Using PBEsol in VASP, we went through 10 films that contain carbon one candidate at a time, looking for one with a work function of 5.0 eV, within 0.1 eV. Each candidate's mean nearest-neighbour distance is already available from earlier calculations, and we list these values here.

| candidate | crystal structure | film | mean nearest-neighbour distance (Å) |
|---|---|---|---|
| Si2C(110) | Imma | 11.3 Å | 1.798 |
| V2SiC(11-20) | R-3m | 4.3 Å | 2.058 |
| ZrSiC2(11-20) | P3m1 | 8.3 Å | 1.966 |
| ZrTaC2(11-20) | R-3m | 9.6 Å | 2.170 |
| Hf3Nb2C5(001) | – | 12 Å, Nb at the surface | 2.175 |
| SiC3(11-20) | R3m | 7.1 Å | 1.583 |
| Ta2Nb2CN3(010) | C2/m | 4.5 Å | 2.024 |
| ZrHfCN(110) | P4/mmm | 9.2 Å | 2.207 |
| Hf3C2N(110) | I4/mmm | 9.1 Å | 2.214 |
| Nb2VCN2(110) | I4/mmm | 6.5 Å | 2.059 |

For films that contain carbon, earlier results indicate that the work function is mostly smaller where the mean nearest-neighbour distance is larger. We rely on this when choosing candidates. For ZrHfCN(110), the first candidate, we obtain 3.1 eV. The result falls short of the target, which points to a smaller mean nearest-neighbour distance. We therefore take SiC3(11-20) (1.583 Å) and obtain 5.1 eV. This is close enough to 5.0 eV to satisfy the tolerance, and we take this crystal as the result.